## Looking through crystals that contain tin for a given band gap

Out of 11 crystals that contain tin, we look for one with a band gap of 0.547 eV, within 0.100 eV, and compute the band gap one candidate at a time with PBE in Quantum ESPRESSO 7.5. Earlier calculations tell us the volume per atom of all the candidates. Let us write them down.

| candidate | volume per atom (Å³) |
|---|---|
| Ba7CaSn8O24 (Pm-3m) | 14.470 |
| SnCO4 (I-4) | 13.066 |
| AuPdSn2 (P-3m1) | 22.020 |
| Sn3PbS4 (R-3m) | 25.497 |
| Si2Sn (Imm2) | 25.086 |
| HfTi2Ni3Sn3 (Imm2) | 18.145 |
| La2SnPbO6 (R-3) | 16.547 |
| ZrNiSn (half-Heusler) | 19.371 |
| Ti2Sn (P6_3/mmc) | 18.364 |
| SrHfTiSnO6 (F-43m) | 13.195 |
| Zn3SnO4 (P3m1) | 13.887 |

For crystals that contain tin, earlier results tell us something useful: when the volume per atom is larger, the band gap is mostly smaller. So we let the volume per atom steer the search. We begin with Ti2Sn and get 0.000 eV. Since we're below the target, we try Ba7CaSn8O24, with its smaller volume per atom of 14.470 Å³. It gives 0.536 eV. Here we find it: this is the crystal we are after.